The aim is to find which of 13 crystals of space group R3m has a formation energy of -0.47 eV/atom, within 0.06 eV/atom. The formation energy is calculated with PBEsol in Quantum ESPRESSO 7.5, one candidate at a time. The table lists the known mean atomic mass of every candidate.

<table>
<tr><th>candidate</th><th>mean atomic mass (u)</th></tr>
<tr><td>Sr2SeSO2</td><td>53.0</td></tr>
<tr><td>Al7Sb3P4</td><td>48.4</td></tr>
<tr><td>HgPbAsBr</td><td>140.7</td></tr>
<tr><td>ZrC</td><td>51.6</td></tr>
<tr><td>Al2B3Sb5</td><td>69.5</td></tr>
<tr><td>ZnO</td><td>40.7</td></tr>
<tr><td>Hf2GeSn</td><td>137.1</td></tr>
<tr><td>Ga6InN7</td><td>45.1</td></tr>
<tr><td>HfTiTa2Si4</td><td>87.6</td></tr>
<tr><td>ZnBe3Se2S2</td><td>39.3</td></tr>
<tr><td>Y2Sc3Al2N7</td><td>33.2</td></tr>
<tr><td>Tl3AsS3</td><td>112.0</td></tr>
<tr><td>Ga2CO</td><td>41.9</td></tr>
</table>

The choice is guided by earlier results for crystals of space group R3m: where the mean atomic mass is higher, the formation energy is mostly higher as well.

1. We start with Al7Sb3P4, which gives -0.30 eV/atom.
2. Too high, so we move to a lower mean atomic mass: ZnBe3Se2S2, with 39.3 u, gives -0.85 eV/atom.
3. By a straight line through the two latest results, the target lies near a mean atomic mass of 45.6 u. Ga6InN7, at 45.1 u, is nearest and gives -0.49 eV/atom.

With the target of -0.47 eV/atom met within tolerance, this crystal ends the search. In total, three runs were made.